Finding the thickness of a film with (11-20) faces that gives LiCuBrCl (P3m1) a desired minimum direct gap

To find out which thickness of a film with (11-20) faces gives LiCuBrCl (P3m1) a minimum direct gap of 2.697 eV, within 0.030 eV, we carry out a series of r2SCAN+D3(BJ) calculations in the unnamed code. Before these calculations, all structures were relaxed with PBEsol. Calculations are available only at the following settings: 3.9, 7.8, 11.6 and 15.5 Å.

We begin at 7.8 Å and obtain 2.824 eV.

The value is above the target, but a single run does not show the direction, so we try 11.6 Å next and obtain 2.711 eV. Since this agrees with 2.697 eV within the tolerance, the search is complete after two runs.